## Search over thickness of a film with (010) faces for a target ionisation energy of Ga4SbAsP2 (Cm)

The question addressed is at which thickness of a film with (010) faces the ionisation energy of Ga4SbAsP2 (Cm) reaches 5.26 eV, within 0.01 eV. This is answered by PBEsol calculations in the unnamed code. Only the settings 4, 6, 8 and 10 Å are available for the runs.

A first run was made at 6 Å, giving 5.08 eV. As the value is too low and the direction could not yet be judged, a second run was carried out at 10 Å. A value of 4.98 eV was obtained. The next run was made on the other side, at 4 Å, because the last step had gone the wrong way. It gave 5.26 eV. This agrees with the target of 5.26 eV within the tolerance. The search is therefore completed, after three runs.